### The volume per atom of Mg2SeS (P-4m2) as a function of the biaxial strain in the (001) plane

The aim of this part is to find the biaxial strain in the (001) plane at which the volume per atom of Mg2SeS (P-4m2) reaches 24.21 Å³, to within 0.03 Å³, using MACE-MPA-0+D3(BJ) calculations in MACE. Only the settings -2, -1, 0, +1 and +2 % were available for the runs.

At 0 %, the first calculation gives 24.34 Å³. It is known that stretching a crystal usually gives it more volume. As the current value was too high, this pointed towards −1 %, and that run returned 24.21 Å³. This is close enough to the target of 24.21 Å³, so the search ended after two runs.